**Fermi velocity among crystals that contain indium**

Among 11 crystals that contain indium, one with a Fermi velocity of 3.6 ×10⁵ m/s, within 0.3 ×10⁵ m/s, was sought. Candidates were calculated one after another with r2SCAN, using the unnamed code. The calculations used structures previously relaxed with PBEsol.

Below, the already known mean atomic mass is listed for every candidate.

```
candidate              mean atomic mass (u)
InGe (CsCl type)                         94
InAgSn (Amm2)                           114
GaInAsN (Pmm2)                           68
In3Ni (Cu3Au type)                      101
InCo2Cu (Cm)                             74
InAgAu (half-Heusler)                   140
InCuAu (half-Heusler)                   125
Ti2InCu (I4/mmm)                         69
In2CoNi (P4/mmm)                         87
InCuO2 (R3m)                             53
In3Ni (Immm)                            101
```

Among crystals that contain indium, a higher mean atomic mass had mostly gone with a higher Fermi velocity in earlier results. The choice was guided by this.

For the first candidate, InCuAu, the result was 11.4 ×10⁵ m/s. The result was too high, so a crystal with a lower mean atomic mass was taken next: InCo2Cu, whose mean atomic mass is 74 u. It gave 3.8 ×10⁵ m/s. With this result the crystal sought was found, and no further candidates were calculated.